### Searching crystals of space group F-43m for a given band gap

Using HSE06@PBE in GPAW, we calculate the band gap of 9 crystals of space group F-43m one after the other until one reaches 2.13 eV within 0.10 eV. Before these calculations, we relax the crystal structures with PBE. The table below gives the known mean atomic mass of each candidate.

```
candidate   mean atomic mass (u)
K2MgGeO4                   29.89
ZrSiO4                     30.55
BaCaLuAsO6                 52.33
MgGa4CdO8                  38.83
MgIn4CdO8                  51.71
LaMgTlMoO6                 55.95
NaLaMgMoO6                 37.81
KLaMgMoO6                  39.43
CaSO4                      22.69
```

The choice of the next candidate follows a trend seen in earlier results for crystals of space group F-43m: a higher mean atomic mass mostly comes with a smaller band gap. A first calculation, for K2MgGeO4, returns 4.04 eV. This result is too high, so we turn to a crystal with a higher mean atomic mass: MgGa4CdO8, whose mean atomic mass is 38.83 u. It gives 3.63 eV. We are above the target and move to MgIn4CdO8, whose mean atomic mass of 51.71 u is higher. This gives 2.72 eV. The value lies above the target. We therefore choose LaMgTlMoO6, with a higher mean atomic mass of 55.95 u, and obtain 2.20 eV. This crystal matches the target 2.13 eV and ends the search after four runs.